The search covers 11 crystals that contain tin, with an effective hole mass of 0.904 mₑ, within 0.020 mₑ, as the aim. One candidate at a time is calculated with GLLB-SC in GPAW 26.7.0. All structures used here had previously been relaxed with r2SCAN+D3(BJ). For each candidate the minimum direct gap is known from earlier calculations and appears in the following table.

```
candidate           minimum direct gap (eV)
PtSnSe2S2 (P2/m)                      1.643
GeSnSe2S2 (C2/m)                      0.934
SiSn3Se4S4 (P-3m1)                    1.506
Sn3Se4S2 (P-1)                        1.816
ZnSn3O4 (I4mm)                        2.909
HfSn4Se10 (P-3m1)                     1.565
GeSnSe3S (P3m1)                       0.875
Sn2Se3S (P-3m1)                       1.711
SnSeS (Pm)                            1.679
SnSeS (C2/m)                          1.948
TiSn3Se4S4 (P-3m1)                    0.919
```

In crystals that contain tin, as earlier results show, the effective hole mass mostly rises with the minimum direct gap, being larger where the minimum direct gap is larger, and the choice follows this.

Starting with GeSnSe2S2, the result is 0.497 mₑ.

Since the result is too low, SnSeS (C2/m) is taken next, with its larger minimum direct gap of 1.948 eV. It gives 0.766 mₑ.

The result is too low, which points to a larger minimum direct gap. The next candidate is therefore ZnSn3O4, with a minimum direct gap of 2.909 eV, and it gives 1.010 mₑ.

After three runs, the search closes without a match. The guiding rule and the data gathered point to a minimum direct gap between 1.948 eV and 2.909 eV, but none of the remaining candidates lies there. The nearest value obtained was that of ZnSn3O4, at 1.010 mₑ.